Here there are 10 crystals that contain germanium, and the goal is the one whose effective electron mass comes to 0.240 mₑ, within 0.010 mₑ. Each candidate is calculated separately with r2SCAN+rVV10, using VASP 6.6.1.

Here is the band gap for each candidate, taken from earlier calculations:

```
candidate	band gap (eV)
GePbC2 (P-6m2)	0.394
CaLi2GeO4 (I-42m)	4.863
GeO (Cmce)	2.066
Mg2SiGeO6 (R3)	5.542
GeSnO2 (P4mm)	0.677
Mg2Ge (antifluorite)	0.392
GeSb2Te2Se2 (R3m)	0.597
Ge7SnSe8 (Cm)	1.009
HfGeSn2O8 (Pmm2)	1.510
MgGe5O6 (Pmm2)	0.731
```

For crystals that contain germanium, earlier results show that the band gap and the effective electron mass mostly rise together, with a larger band gap going along with a larger effective electron mass, and that guides the search.

The first candidate is HfGeSn2O8, with an effective electron mass of 0.257 mₑ.

The result is too high, so a crystal with a smaller band gap comes next: Ge7SnSe8, with a band gap of 1.009 eV. It gives 0.244 mₑ.

That matches the target of 0.240 mₑ, so this is the crystal the search was after.